Adjusting the biaxial strain in the (110) plane until LiAlSi (half-Heusler) has the required maximum zone-centre phonon frequency without LO shift

Which biaxial strain in the (110) plane puts the maximum zone-centre phonon frequency without LO shift of LiAlSi (half-Heusler) at 419.93 cm⁻¹, within 2.00 cm⁻¹? Calculations with PBEsol+D3(BJ) in VASP settle it. Runs are only available at -2, -1, 0, +1 and +2 %.

Starting at 0 %: 390.78 cm⁻¹. Too low. With one point the direction is unclear, so a second run at -2 % gives 420.70 cm⁻¹. That meets the target of 419.93 cm⁻¹ within the tolerance, so no further runs are needed.